## Setting the volume per atom of SiO2 (C222_1) by adjusting the biaxial strain in the (010) plane

At what biaxial strain in the (010) plane does SiO2 (C222_1) get a volume per atom of 16.23 Å³, within 0.03 Å³? Calculations with MACE-MPA-0 in MACE answer that. The available runs are at 0, +0.8, +1.6 and +2.4 %, and computing at any other setting was not possible.

First try: 0 %, which gives 15.81 Å³. So far the result is too low, and stretching a crystal usually gives it more volume. That points to +0.8 %, and running it gave 16.02 Å³.

Linearly, the last two runs point to about +1.60 %. I used +1.6 %, the nearest setting, and got 16.25 Å³. With that, the target is met within tolerance and no further runs are needed.